Among 12 crystals of two elements, the one with a longitudinal speed of sound of 3.15 km/s, within 0.20 km/s, was sought. The longitudinal speed of sound was calculated for one candidate at a time with PET-OMat-S in UPET.

The candidates are listed below together with their mean nearest-neighbour distance, as determined in earlier calculations.

```json
[
  {"candidate": "AgSn3", "structure": "P-6m2", "mean nearest-neighbour distance (Å)": 3.10},
  {"candidate": "Al2Cu", "structure": "antifluorite", "mean nearest-neighbour distance (Å)": 2.50},
  {"candidate": "Au3Pd", "structure": "Cu3Au type", "mean nearest-neighbour distance (Å)": 2.90},
  {"candidate": "NbN", "structure": "I4_1md", "mean nearest-neighbour distance (Å)": 2.24},
  {"candidate": "Mn2Al", "structure": "I4/mmm", "mean nearest-neighbour distance (Å)": 2.41},
  {"candidate": "FeRu", "structure": "CsCl type", "mean nearest-neighbour distance (Å)": 2.56},
  {"candidate": "Si7C", "structure": "P-43m", "mean nearest-neighbour distance (Å)": 2.14},
  {"candidate": "Co6W", "structure": "I4/mmm", "mean nearest-neighbour distance (Å)": 2.48},
  {"candidate": "Ge3Sn", "structure": "Cm", "mean nearest-neighbour distance (Å)": 2.54},
  {"candidate": "AgMo", "structure": "P2_1/m", "mean nearest-neighbour distance (Å)": 2.66},
  {"candidate": "VCu3", "structure": "P4/mmm", "mean nearest-neighbour distance (Å)": 2.52},
  {"candidate": "TiB2", "structure": "P6/mmm", "mean nearest-neighbour distance (Å)": 1.96}
]
```

Among crystals of two elements, a larger mean nearest-neighbour distance has been found in earlier results to go mostly with a lower longitudinal speed of sound, and the choice of candidates was guided accordingly. A value of 8.55 km/s was obtained for the first candidate, NbN. This result is too high, so a candidate with a larger mean nearest-neighbour distance was taken next: AgSn3, with a mean nearest-neighbour distance of 3.10 Å. It gave 2.99 km/s. The result matches the target of 3.15 km/s, and the search among the crystals was ended.